Crystals that contain oxygen screened for a prescribed volume per atom

This section describes a search among 11 crystals that contain oxygen for a volume per atom of 13.240 Å³, with a tolerance of 0.200 Å³. Calculations are performed with PBEsol in GPAW, one candidate at a time.

Before the search, the mean atomic mass of each candidate is already available, as shown in the following table.

```
candidate          mean atomic mass (u)
TiTeO4 (Cmmm)                      39.9
ZrHfTi2O8 (P1)                     41.1
Ba3SeO2 (P-3m1)                    87.2
MgTiAl2O6 (R-3)                    22.2
HfTiO4 (I4_1/a)                    48.4
ZrHfTiGeO8 (Pm)                    43.2
BiO2 (P4_2/mnm)                    80.3
GePb2O6 (C2)                       64.8
VInO4 (Cmcm)                       38.3
AlCuMo2O8 (P2)                     34.2
Hf2SiGeO8 (I-4m2)                  48.8
```

For crystals that contain oxygen, it is known from earlier results that a higher mean atomic mass is mostly accompanied by a larger volume per atom. This trend is used to select the next candidate.

The calculation of HfTiO4 is carried out first and gives 10.531 Å³.

A higher mean atomic mass is sought in the next candidate because the last result lies below the target. This leads to GePb2O6, with 64.8 u, which gives 13.127 Å³.

The search is complete after two runs: GePb2O6 gives 13.127 Å³, which meets the target of 13.240 Å³.